Which of the films that contain platinum has the maximum atomic spin moment I need

I looked for a crystal among 8 films that contain platinum with a maximum atomic spin moment of 3.090 μB, give or take 0.010 μB. Each candidate was calculated in turn with WC in SIESTA. The crystal structures were relaxed with PBEsol before these calculations. The table below gives the density of states near the Fermi level of each candidate, taken from earlier calculations.

| candidate | crystal structure | film | DOS within 0.2 eV of the Fermi level (states/eV per atom) |
|---|---|---|---|
| FePt(110) | P4/mmm | 5.7 Å | 0.96 |
| Fe2NiPt(110) | Pmmm | 4.2 Å | 1.06 |
| Fe2Ni3Pt(110) | P4/mmm | 5.4 Å | 1.21 |
| Fe2PdPt(110) | Pmmm | 6.5 Å | 0.83 |
| Fe3Pt(111) | Cu3Au type | 4.2 Å | 1.17 |
| NiPt2(0001) | CdI2 type | 12.9 Å | 1.50 |
| Fe2CoPt(001) | Cmcm | 6.1 Å | 0.81 |
| CrPtTe2(11-20) | P-3m1 | 4.2 Å | 0.49 |

The choice follows a trend seen earlier among films that contain platinum, where a higher density of states near the Fermi level mostly goes with a smaller maximum atomic spin moment.

The first candidate is Fe2CoPt(001), and its maximum atomic spin moment comes out as 3.164 μB. That is too high, so next is a crystal with a higher density of states near the Fermi level: Fe2PdPt(110), with 0.83 states/eV per atom. It gives 3.097 μB. That is close enough to 3.090 μB, so the search ends with this crystal.